We want the pressure at which Co5Pd3Si2Ge2 (Pmm2) has a mean nearest-neighbour distance of 2.3714 Å, within 0.0010 Å. To find it, runs are made with PBE in the unnamed plane-wave code. Calculations can be run only at the following settings: 0, 1.5, 3 and 4.5 GPa.

At 0 GPa, the starting point, the result is 2.3747 Å.

As things stand the result is too high. We know that pressure usually brings the atoms closer together, and this points towards 1.5 GPa. That setting gives 2.3692 Å.

Since 0 GPa and 1.5 GPa are adjacent settings whose results lie on opposite sides of 2.3714 Å, and neither is close enough, no setting satisfies the tolerance. The best available is 1.5 GPa, which gives 2.3692 Å. Linear interpolation suggests the target would lie at about 0.9 GPa.